Looking through crystals that contain molybdenum for a given longitudinal speed of sound

I used SevenNet-0 in SevenNet 0.13.0 to find which of 11 crystals that contain molybdenum reaches a longitudinal speed of sound of 5.501 km/s. The tolerance was 0.100 km/s, and each run covered one candidate.

The candidates and their known mean atomic mass:

| candidate | mean atomic mass (u) |
|---|---|
| MoP2 (C2/m) | 53 |
| W2MoSi5Ge (Cm) | 75 |
| ZrTaMo (Cmmm) | 123 |
| MoO3 (P4/nmm) | 36 |
| VMo7N8 (P3m1) | 52 |
| AgMo7 (Im-3m) | 97 |
| Co3Ni3Mo2 (P4mm) | 68 |
| FeMo7 (Im-3m) | 91 |
| MoN (WC type) | 55 |
| Nb3Mo2CN4 (Amm2) | 54 |
| PtRhMo2 (Pmm2) | 122 |

I went by a trend seen in earlier results for crystals that contain molybdenum. Those with a higher mean atomic mass mostly have a lower longitudinal speed of sound.

Nb3Mo2CN4 came first. Its longitudinal speed of sound is 7.534 km/s.

Too high, so I picked AgMo7, whose mean atomic mass is higher at 97 u. Its result is 5.088 km/s.

The last two results, on a straight line, reach the target at a mean atomic mass near 90 u. Among the candidates left, FeMo7 is nearest with 91 u. It comes out at 5.256 km/s.

A straight line through the last two results puts the target at a mean atomic mass of about 82 u. W2MoSi5Ge comes nearest among those left, at 75 u. It gives 5.617 km/s.

I stopped the search after four runs without a match. We were aiming for 5.501 km/s. The results and the search rule put the wanted mean atomic mass between 75 u and 91 u. No candidate left untried has a mean atomic mass in that window. The closest was W2MoSi5Ge, with 5.617 km/s.